Screening films with (10-11) faces for a given surface energy

This section identifies which of 11 films with (10-11) faces reaches a surface energy of 0.636 J/m² to within 0.050 J/m². Each candidate is calculated in turn with EAM in LAMMPS. Values of mean nearest-neighbour distance for all candidates, known from earlier calculations, are collected in the table below.

| candidate | crystal structure | film | mean nearest-neighbour distance (Å) |
|---|---|---|---|
| Ag(10-11) | R-3m | 4.9 Å | 2.83 |
| FeCu4(10-11) | R-3m | 6.6 Å | 2.45 |
| AlCu4(10-11) | R-3m | 6.8 Å | 2.50 |
| NiCu4(10-11) | R-3m | 4.3 Å | 2.45 |
| Co2Ni2Cu(10-11) | R-3m | 6.4 Å | 2.44 |
| AlAg(10-11) | R-3m | 7.7 Å | 2.79 |
| AgAu(10-11) | R-3m | 7.5 Å | 2.77 |
| Cu4Au(10-11) | R-3m | 4.6 Å | 2.49 |
| Cu3Pd2(10-11) | R-3m | 4.7 Å | 2.47 |
| Ag6Au7(10-11) | R-3m | 9.3 Å | 2.73 |
| Fe3Ni2(10-11) | R-3m | 9.9 Å | 2.41 |

Among films with (10-11) faces, a larger mean nearest-neighbour distance mostly goes with a lower surface energy, according to earlier results. The search uses this trend. For Co2Ni2Cu(10-11), the first candidate, the surface energy comes out as 2.063 J/m². Since the result exceeds the target, the next candidate has a larger mean nearest-neighbour distance. This is Ag(10-11) (2.83 Å), which gives 0.648 J/m². This crystal is therefore the one sought, found after two runs.